### Selecting from crystals that contain scandium by their maximum zone-centre phonon frequencies without LO shift

Among 10 crystals that contain scandium, we look for one whose maximum zone-centre phonon frequency without LO shift comes to 590 cm⁻¹, allowing 20 cm⁻¹. The maximum zone-centre phonon frequency without LO shift is obtained with SevenNet-l3i5 in SevenNet 0.13.0, candidate by candidate.

Earlier calculations give the mean nearest-neighbour distance of each candidate, as listed in the following table.

```
candidate           mean nearest-neighbour distance (Å)
Y6ScGaN8 (C2/m)                                  2.3707
Sc2O3 (P-3m1)                                    2.1149
ScAlO3 (R-3)                                     1.9362
ScAlSe3 (P6_3/mmc)                               2.5729
CaSc2ZrO6 (R3)                                   2.0997
ScTaSn2O6 (Fm-3m)                                2.1823
Sc4PClO4 (C2/m)                                  2.1569
Sr2ScVO6 (I4/m)                                  2.0757
ScAl3 (Cu3Au type)                               2.9110
ScNbO4 (P2_1)                                    2.0320
```

For crystals that contain scandium, earlier results link a larger mean nearest-neighbour distance to a lower maximum zone-centre phonon frequency without LO shift in most cases. The choice of the next candidate follows this rule. The first candidate is ScNbO4, whose maximum zone-centre phonon frequency without LO shift comes out at 760 cm⁻¹. This is too high, so a crystal with a larger mean nearest-neighbour distance comes next: Y6ScGaN8, with 2.3707 Å. It gives 578 cm⁻¹. With this result inside the tolerance, the search among the crystals stops here.